It is to be determined at which share of N replaced by C the lattice parameter a of YAl2InN4 (P-42m) reaches 4.727 Å, within 0.003 Å. This is answered by calculations with PBEsol in the unnamed code. No setting other than 0, 6.25, 12.5 and 25 % can be used in a run.

The first run is made at 12.5 % and gives 4.703 Å. This value is below the target. Since the direction of the required change cannot be inferred from a single run, a second run is made at 6.25 %, which gives 4.688 Å. A linear estimate places the target at about 22.5 %. Since 25 % is the nearest setting available, the next run is made there, with a result of 4.727 Å. The search therefore ends, the target of 4.727 Å having been reached within the tolerance after three runs.